### NaBF4 (Cmcm) and strain along [001] under uniaxial stress: a step-by-step search for a wanted minimum optical phonon frequency

This search asks which strain along [001] under uniaxial stress gives NaBF4 (Cmcm) a minimum optical phonon frequency of 46.9 cm⁻¹, with a tolerance of 0.8 cm⁻¹. The answer comes from a series of calculations with PBEsol in VASP. Only -1.2, 0, +1.2 and +2.4 % are available as settings for the runs, and any answer must be chosen from among them.

To get started, we calculate at −1.2 % and obtain 35.3 cm⁻¹.

Since the first run sat at the edge of the available settings and its value was too low, all remaining candidates lie on one side. Of these, +1.2 % comes next, and it gives 47.4 cm⁻¹.

That result is close enough to the target, 46.9 cm⁻¹, and the search ends after two runs.